## Formation energy among crystals that contain zinc

Our aim was to find a candidate among 14 crystals that contain zinc with a formation energy within 0.0700 eV/atom of -0.2894 eV/atom. The calculations were done one crystal at a time in the unnamed code with r2SCAN.

Earlier calculations give us the mean nearest-neighbour distance of each candidate, listed in the following table.

\begin{tabular}{lr}
\hline
candidate & mean nearest-neighbour distance (Å) \\
\hline
Zn4Ni2PdPt (Pmmm) & 2.55 \\
Zn2CdTe2S (Cm) & 2.49 \\
Zn2GeSnO6 (R3) & 1.94 \\
HfZnBi (P4/mmm) & 3.05 \\
ZnGeO3 (R3c) & 1.89 \\
ZnPtSn8 (C222) & 2.82 \\
Zn3Be3TeSe5 (Cm) & 2.32 \\
ZnInAsTe (R3m) & 2.54 \\
MgZn2O3 (Imm2) & 1.97 \\
ZnNiCu2 (P4/mmm) & 2.51 \\
LaZnNi2Si (I4mm) & 2.47 \\
TaMnZn (Ama2) & 2.41 \\
Li2ZnAl (F-43m) & 2.67 \\
La2Zn17 (R-3m) & 2.64 \\
\hline
\end{tabular}

Among crystals that contain zinc, earlier results show that a higher formation energy is mostly found where the mean nearest-neighbour distance is larger. This guided our choice. First we calculated ZnGeO3: -1.6902 eV/atom. The value is below the target, so we picked Zn4Ni2PdPt, which has a larger mean nearest-neighbour distance (2.55 Å). Its result is -0.4156 eV/atom. A linear estimate based on the last two results gives a mean nearest-neighbour distance of about 2.62 Å. Of the remaining crystals, La2Zn17 is closest at 2.64 Å, and its result is -0.2922 eV/atom. So this is the crystal we were looking for.